Our aim was to tune the shear strain between [100] and [010] until the band gap of Al5In2As6P (Cm) came within 0.009 eV of 0.935 eV. All runs were done in VASP with PBE. Our choice was restricted to the settings we could actually run, which were 0, +1.8, +3.6 and +5.4 %.

The first run, at 0 %, gives 1.008 eV. The value from the first run, at the extreme setting, was too high. With only one direction left to go, we moved on to +3.6 %. This run gave 0.962 eV. From a straight line through the last two runs we expect the target at about +5.7 %. The nearest setting is +5.4 %, giving 0.917 eV. The target of 0.935 eV lies between the results for +3.6 % and +5.4 %, which are neighbouring settings, but neither result is within the tolerance. The closest one is +5.4 % with 0.917 eV. A straight line between the two results would reach the target at about +4.7 %.